A target minimum optical phonon frequency among crystals of two elements

Which of these 14 crystals of two elements has a minimum optical phonon frequency of 162.1 cm⁻¹, give or take 9.0 cm⁻¹? We go through them one by one, computing the minimum optical phonon frequency with PBEsol in VASP 6.6.1. From earlier calculations we already know the bulk modulus of each candidate, which is listed here:

| candidate | structure | bulk modulus (GPa) |
|---|---|---|
| CaCl2 | Pbcn | 30.3 |
| AlAu2 | I4/mmm | 155.3 |
| CoRu | P4/mmm | 302.8 |
| InCu3 | Cu3Au type | 131.6 |
| TiS | NiAs type | 154.0 |
| IrMo7 | Pm-3 | 292.2 |
| WB4 | Immm | 302.4 |
| ScF3 | ReO3 type | 97.5 |
| MnFe3 | Pmm2 | 323.3 |
| NaZn3 | Cu3Au type | 44.6 |
| Cu2Mo | P6/mmm | 210.4 |
| ThCu2 | P6/mmm | 106.5 |
| InF3 | R-3c | 18.6 |
| CdTe | P6_422 | 47.4 |

Among earlier results for crystals of two elements, those with a higher bulk modulus mostly have a higher minimum optical phonon frequency, so that is what guides the choice here. We start with AlAu2, and its minimum optical phonon frequency comes out as 92.1 cm⁻¹. The value is too low. The next choice is therefore Cu2Mo, which has a higher bulk modulus of 210.4 GPa, and its result is 83.9 cm⁻¹. The result for Cu2Mo moved away from the target, against the rule of thumb, so the bulk modulus isn't the whole story. Still, the search goes on. Since that is too low, MnFe3, with a higher bulk modulus of 323.3 GPa, is next. Result: 165.8 cm⁻¹. This is the one we wanted, and the search ends after three runs.